# The formation energy of crystals of space group Amm2: locating a target value

We have 9 crystals of space group Amm2. We look for one with a formation energy of −3.2444 eV/atom, within 0.1000 eV/atom. Each candidate is calculated separately with PBEsol, using the unnamed plane-wave code. Each candidate's mean nearest-neighbour distance is known from earlier calculations and is shown in the table.

| candidate | mean nearest-neighbour distance (Å) |
|---|---|
| Zr2HfTi2NbN6 | 2.150 |
| Ti3PtSi4 | 2.561 |
| Zn7HgTe2Se6 | 2.473 |
| ZrTi2TaSi8 | 2.510 |
| Co2Pd4Si3 | 2.338 |
| Ta2NbP3 | 2.519 |
| Sr2ZrTiO6 | 2.056 |
| Ba2NbBiO6 | 2.137 |
| KScZr2O6 | 2.085 |

For crystals of space group Amm2, earlier results link the two properties: a larger mean nearest-neighbour distance mostly comes with a higher formation energy. This tells us which candidate to try. We start with Co2Pd4Si3. The result is −0.6146 eV/atom. We are too high. A crystal with a smaller mean nearest-neighbour distance should help. Sr2ZrTiO6 has 2.056 Å and gives −3.2759 eV/atom. Done. Sr2ZrTiO6 gives −3.2759 eV/atom, which meets the target of −3.2444 eV/atom.